**Which of the crystals that contain cadmium has the wanted minimum direct gap**

Among 10 crystals that contain cadmium, which one has a minimum direct gap of 4.4 eV (within 0.2 eV)? We compute candidates singly with GLLB-SC in GPAW. We take the crystal structures from an earlier relaxation with PBEsol.

The table below lists the known mean atomic mass of each candidate.

```
candidate   structure  mean atomic mass (u)
Ga2CdSe4          I-4                  81.1
Li2CdSiSe4        I-4                  58.8
Mg3CdS4         P-43m                  39.2
Cs2CdS2O6        R-3m                  48.9
CdPbS2O6           Pm                  48.0
Cd5PbTeSe5         Cm                 107.6
MgCd2HgSe4         Cm                  95.7
CdTiO3            R-3                  41.7
Be3CdF8          C2/m                  24.3
Zn3CdO4         P-43m                  46.6
```

Earlier results for crystals that contain cadmium show that those with a higher mean atomic mass mostly have a smaller minimum direct gap. We use this to guide the choice. First we compute CdPbS2O6 and find a minimum direct gap of 5.0 eV. The value lies above the target, so the next candidate has a higher mean atomic mass: Li2CdSiSe4 at 58.8 u, giving 4.3 eV. This meets the target 4.4 eV, so this crystal is the one we look for. The search ends after two runs.